The task is to find the share of O replaced by N that brings the lattice parameter b of SiO2 (Ima2) to 8.571 Å, within 0.001 Å. Each run is a calculation with PBEsol in Quantum ESPRESSO. Only the settings 0, 4.17, 6.25 and 12.5 % can be computed. Values between them are not available.

The first run, at 6.25 %, gives 8.568 Å. So far the value is too low. To learn which way to go, we calculate at 12.5 % as well. This gives 8.536 Å. The direction was wrong. We reverse and try 4.17 %, which yields 8.571 Å. This lies within the tolerance of the target, so the search ends.

The runs described so far are gathered in the table below, in their original order.

| share replaced (%) | b (Å) |
|---|---|
| 6.25 | 8.568 |
| 12.5 | 8.536 |
| 4.17 | 8.571 |